Find one of 10 crystals that contain nitrogen whose longitudinal speed of sound is 5.339 km/s, within 0.200 km/s. You compute the candidates one after another using PET-MAD-S 1.6+D3(BJ) in UPET 0.3.1. You start from the known mean atomic masses of the candidates, listed below.

<table>
<tr><th>candidate</th><th>structure</th><th>mean atomic mass (u)</th></tr>
<tr><td>Hf3SiGe2N8</td><td>Pm</td><td>58.6</td></tr>
<tr><td>InBPN</td><td>P3m1</td><td>42.7</td></tr>
<tr><td>Al2GaBN4</td><td>I-42m</td><td>23.8</td></tr>
<tr><td>Sc3Al4InN8</td><td>R-3m</td><td>29.4</td></tr>
<tr><td>Ge2SnN4</td><td>P2_1/m</td><td>45.7</td></tr>
<tr><td>AgC2N3</td><td>Cmcm</td><td>29.0</td></tr>
<tr><td>Al2Ga3InN6</td><td>P1</td><td>38.5</td></tr>
<tr><td>Sc2Al2InN5</td><td>R-3m</td><td>32.9</td></tr>
<tr><td>YIn2N3</td><td>P-3m1</td><td>60.1</td></tr>
<tr><td>GeSn2N4</td><td>P2_1/m</td><td>52.3</td></tr>
</table>

Past results for crystals that contain nitrogen guide the search. In these crystals a higher mean atomic mass mostly means a lower longitudinal speed of sound.

For GeSn2N4, the first candidate, you obtain 5.813 km/s. Too high, so you choose Hf3SiGe2N8, whose mean atomic mass is higher at 58.6 u. The calculation gives 5.359 km/s. That matches the target of 5.339 km/s, and the search ends after two runs.